Searching among sheets that contain chlorine for a crystal with a chosen work function

The aim is to find which of 8 sheets that contain chlorine has a work function of 3.9 eV, within 0.1 eV, calculating one candidate at a time with PBE in GPAW 26.7.0.

Earlier calculations already provide mean nearest-neighbour distance for all candidates, summarised in this table.

```
candidate,mean nearest-neighbour distance (Å)
FeCl2,2.47
HfBiCl,2.80
TaInPCl,2.53
MgCuCl4,2.42
TiCl3,2.43
TiCl2,2.48
CoICl,2.46
CuCl2,2.28
```

For sheets that contain chlorine, earlier results indicate that work function mostly falls where mean nearest-neighbour distance is larger. The search uses this to pick candidates.

1. Starting with FeCl2, the calculation gives 5.4 eV.
2. Since the result is too high, HfBiCl is chosen next for its larger mean nearest-neighbour distance of 2.80 Å, and it gives 3.9 eV.

This crystal is the one that was looked for, and the search ends here.